The task: find, among 11 crystals that contain potassium, a crystal whose lattice thermal conductivity at 300 K comes within 0.2 W/(m K) of 9.3 W/(m K). VASP computes one candidate after the other with PBEsol.

Each candidate's transverse speed of sound comes from earlier calculations and appears in the table below.

```
candidate	transverse speed of sound (km/s)
K2O (antifluorite)	2.41
KAlC2O6 (R-3)	3.74
KYSe2 (R-3m)	2.44
K4HgP2 (R-3m)	1.78
KMgP (P4/nmm)	3.18
KLiZnTe2 (I-4m2)	1.59
KScO2 (R-3m)	4.35
K3IO (Pm-3m)	2.20
CsKS (P4/nmm)	1.54
K2Pt (antifluorite)	1.35
K4BeP2 (R-3m)	2.26
```

The search draws on a trend in earlier results for crystals that contain potassium. Those with a higher transverse speed of sound mostly show a higher lattice thermal conductivity at 300 K.

1. For KAlC2O6, the first candidate, the calculation returns 4.9 W/(m K).
2. To raise the value, we try KScO2, with a transverse speed of sound of 4.35 km/s, which is higher. It returns 9.2 W/(m K).

With that, the search finds its crystal and ends.